**The maximum zone-centre phonon frequency without LO shift across crystals that contain selenium and the search for a target value**

The study searches 11 crystals that contain selenium for one with a maximum zone-centre phonon frequency without LO shift of 211 cm⁻¹, within 7 cm⁻¹. We compute the maximum zone-centre phonon frequency without LO shift for one candidate after another, using SevenNet-l3i5+D3(BJ) in SevenNet 0.13.0. The known mean atomic mass of all candidates appears in the table below.

```
candidate           mean atomic mass (u)
MgCd2HgSe4 (Cm)                    95.70
MnBi2Te2Se2 (R-3m)                126.58
Zr2SeS3 (P3m1)                     59.60
GaIn3Se4 (P3m1)                    91.26
Cd7HgSe2S6 (Cm)                    83.61
GaSe (R3m)                         74.35
InSe (R3m)                         96.90
BiSbTeSe2 (R3m)                   123.26
PtSn2Se2S4 (C2/m)                  79.85
HfSnSe2S2 (P3m1)                   86.54
BeCd3Te2Se2 (P3m1)                 94.92
```

Earlier results for crystals that contain selenium show that those with a higher mean atomic mass mostly have a lower maximum zone-centre phonon frequency without LO shift. This guides the choice of candidates.

1. GaSe comes first and gives 286 cm⁻¹.
2. Too high. The next candidate, BeCd3Te2Se2, has a higher mean atomic mass (94.92 u) and yields 389 cm⁻¹.
3. BeCd3Te2Se2 breaks the rule of thumb, since its result moves away from the target. Other factors besides the mean atomic mass matter, so the search continues. Since the value lies above the target, we choose a higher mean atomic mass and calculate MnBi2Te2Se2 (126.58 u), which gives 164 cm⁻¹.
4. From a linear estimate, the target lies at a mean atomic mass of about 119.97 u. Among the candidates left, BiSbTeSe2 is closest with 123.26 u, giving 180 cm⁻¹.
5. Too low. The next candidate, InSe, has a lower mean atomic mass (96.90 u) and yields 213 cm⁻¹.

This crystal is the one the search looks for, so it ends here.